For GeSnC2 (Cm), we look for the biaxial strain in the (001) plane that gives a band gap of 2.66 eV within 0.01 eV, using HSE06@PBE calculations in GPAW 26.7.0. A relaxation with r2SCAN precedes these calculations and fixes the structures. The setup permits runs at -0.5, 0, +0.5 and +1 %. No intermediate or further settings enter the calculation.

We begin with a run at -0.5 %. It gives 2.87 eV. With the first setting at the edge of the range and its value too high, the search has only one direction to go. It proceeds to +0.5 %, which gives 2.75 eV. Drawing a straight line through the last two results, we expect the target at about +1.25 %. The run at +1 %, the nearest setting, yields 2.66 eV. This is close enough to the target of 2.66 eV, and the protocol ends after three runs.